At which pressure does the density of NbB2 (P6/mmm) come to 7.190 g/cm³, within 0.009 g/cm³? Calculations with LDA, run in GPAW 26.7.0, are used to find out. Results can only be obtained for 0, 2, 4, 6 and 8 GPa.

The first run, at 4 GPa, gives 7.232 g/cm³. At this stage the result is too high. It is known that pressure raises the density, so the search moved to 2 GPa, which gave 7.188 g/cm³. As this is within the tolerance around the target, the search ends.